Determining the biaxial strain in the (001) plane needed for a given density of TiVGe4 (F222)

Our question concerns TiVGe4 (F222): for which biaxial strain in the (001) plane is its density equal to 7.327 g/cm³, within a tolerance of 0.010 g/cm³? We answer it by calculation, using GPAW 26.7.0 with PBEsol. In the present case, a calculation can be run at -2.4, -1.6, -0.8 and 0 % only.

A first calculation is made at 0 %. The result is 7.238 g/cm³.

The current value is too low. From physics we expect the following: stretching a crystal usually lowers its density. Following this, we continue with -0.8 % and obtain 7.324 g/cm³. This lies within the tolerance, and we stop the search at this point.